The question was at which biaxial strain in the (0001) plane the mean nearest-neighbour distance of YScAlN3 (P3m1) reached 2.222 Å, within 0.001 Å. We answered it with PBEsol calculations in VASP. We could run the calculations at 0, +0.5, +1 and +1.5 % and at no other settings.

The search began at +0.5 %, which gave 2.216 Å. We had a value that was too low. The physics was clear: stretching a crystal usually moves its atoms apart. So +1.5 % came next. Its result was 2.229 Å. We drew a straight line through the last two results. It hit the target near +0.96 %. We ran the closest setting, +1 %, and got 2.223 Å. This lay within the tolerance of the target, so we stopped.

Here is the full record of runs, from first to last.

```
strain (%)  mean nearest-neighbour distance (Å)
0.5                                       2.216
1.5                                       2.229
1                                         2.223
```